Search among crystals that contain aluminium for a specified band gap

The aim was to find which of 10 crystals that contain aluminium has a band gap of 0.436 eV to within 0.100 eV. Candidates were calculated one after another with Quantum ESPRESSO at the PBEsol level. The structures used here were obtained from a preceding relaxation with PBE. The following table gives the known mean atomic mass for each candidate.

| candidate | structure | mean atomic mass (u) |
|---|---|---|
| VAl3 | I4/mmm | 33.0 |
| Ca3Al2N4 | C2/c | 25.6 |
| Sc8AlInN10 | P-1 | 32.1 |
| AlGaSbN | R3m | 58.1 |
| CdAl2O4 | spinel | 32.9 |
| Ti2AlBi | Pmma | 82.9 |
| YZr2Al3Ni3 | Ima2 | 58.7 |
| MgAlGaO4 | R3m | 26.4 |
| Al2GaInO6 | P-3m1 | 33.5 |
| Al4Ga2Sb3As2P | Pm | 66.1 |

Earlier results for crystals that contain aluminium show that those with a higher mean atomic mass mostly have a smaller band gap. This trend was used to guide the choice of candidates.

The search was started with MgAlGaO4, giving 2.708 eV. Since the value exceeded the target, Al4Ga2Sb3As2P, with a higher mean atomic mass of 66.1 u, was calculated next, yielding 0.372 eV. Since this result lies within the tolerance, the search was concluded with this crystal.